## Search for a target elastic constant C13 among crystals that contain nitrogen

Which of 12 crystals that contain nitrogen has an elastic constant C13 of 105 GPa, within 5 GPa? To answer this, the elastic constant C13 is computed with MACE-MPA-0, using MACE, for one candidate at a time. From earlier calculations, the formation energy is known for every candidate. The values are shown below.

<table>
<tr><th>candidate</th><th>formation energy (eV/atom)</th></tr>
<tr><td>Zr2Ta3C2N3 (I4mm)</td><td>-1.0731</td></tr>
<tr><td>Ti4VN5 (R-3m)</td><td>-1.6225</td></tr>
<tr><td>In5P4N (R3m)</td><td>-0.0837</td></tr>
<tr><td>ScAlFe4N2 (P-6m2)</td><td>-0.0339</td></tr>
<tr><td>Zr2Mn3Fe3N2 (P-4m2)</td><td>-0.3174</td></tr>
<tr><td>Al3Ga2InN6 (P31m)</td><td>-0.8748</td></tr>
<tr><td>TiNb2MoN4 (P-3m1)</td><td>-0.9622</td></tr>
<tr><td>HfTaN (P4/nmm)</td><td>-0.8121</td></tr>
<tr><td>Ge3Sn3N8 (R-3m)</td><td>0.1328</td></tr>
<tr><td>Ti2TaCN2 (P3m1)</td><td>-0.9834</td></tr>
<tr><td>Hf4Cr2BN (P-3m1)</td><td>-0.2728</td></tr>
<tr><td>WMoN2 (P3m1)</td><td>-0.1856</td></tr>
</table>

Earlier results for crystals that contain nitrogen indicate that the formation energy and the elastic constant C13 mostly move in opposite directions. Candidates with a higher formation energy are therefore expected to have a lower elastic constant C13.

The calculation for ScAlFe4N2, the first candidate, gives 113 GPa.

This is too high, so the next candidate should have a higher formation energy: Ge3Sn3N8, with 0.1328 eV/atom. It gives 105 GPa.

That result is within the tolerance, so this is the crystal that was sought.